At which biaxial strain in the (11-20) plane does the volume per atom of Hf3Mo3C2N4 (P3m1) reach 11.34 Å³, within 0.02 Å³? This is determined by calculations with PET-MAD-S 1.6 in UPET. The available settings are limited to -0.75, 0, +0.75 and +1.5 %.

Run 1, at 0 %: 11.24 Å³. Result so far: too low. It is known that stretching a crystal usually gives it more volume. Accordingly, +1.5 % was run next and gave 11.45 Å³.

By a straight line through the two latest results, the target lies at about +0.71 %. The run at +0.75 %, nearest to it, gives 11.34 Å³. This is within the tolerance, and the search ends.